**Finding the share of As replaced by Bi that gives InAs (zinc blende) a chosen volume per atom**

The goal is to find the share of As replaced by Bi that gives InAs (zinc blende) a volume per atom of 35.927 Å³, within 0.500 Å³. Calculations with SCAN+rVV10 in VASP are used for this. Runs are possible only at the following settings: 0, 25, 50, 75 and 100 %.

The first run, at 75 %, gives 34.799 Å³.

This value is too low. One run does not show which way to go. So a second run is made at 100 %. It gives 37.184 Å³. Between 75 % and 100 % there is no further setting. The target of 35.927 Å³ lies between their two results. Still, both are outside the tolerance. Of the two, 75 % comes closest with 34.799 Å³. A linear estimate gives about 87 % for the target.